This section determines the thickness of a film with (11-20) faces at which Li2HCl (R-3m) attains a band gap of 3.86 eV, with a tolerance of 0.02 eV. All runs use PBE in CP2K. A separate relaxation with PBEsol supplied the crystal structures. Calculations can be run only at the settings 5, 8.3, 11.6 and 15 Å.

The first run, at 11.6 Å, gives 3.79 eV.
The value falls short of the target. To learn the direction, we try 8.3 Å, which gives 3.64 eV.
The value moved away from the target. We therefore turn to 15 Å, on the other side, which yields 3.87 eV.
The tolerance is satisfied. The search therefore ends.